Question: at which biaxial strain in the (001) plane does the mean nearest-neighbour distance of WMo6 (Fmmm) reach 2.7028 Å, within 0.0007 Å? Calculations with PBEsol in VASP 6.6.1 answer it. Runs are available only at 0, +0.75, +1.5 and +2.25 %.

First run: 0 %, giving 2.7120 Å. The first run sat at an extreme setting and came out too high. That leaves settings on one side only. +1.5 % is next. It gives 2.7032 Å. This meets the target of 2.7028 Å. No further runs.